### Which volume per atom yields the wanted pressure in LaRe (CsCl type)

At what volume per atom does the pressure of LaRe (CsCl type) reach 4.5 GPa, within 0.5 GPa? Calculations with r2SCAN in the unnamed plane-wave code answer this. The choice of setting is limited to 21.901, 22.357, 23.01 and 24.412 Å³.

The first setting tried is 22.357 Å³. It yields 2.0 GPa.

The result is too low, and a smaller volume means a higher pressure. So 21.901 Å³ is the next setting. It yields 4.3 GPa.

The target is 4.5 GPa, and this result lies within the tolerance. We stop here.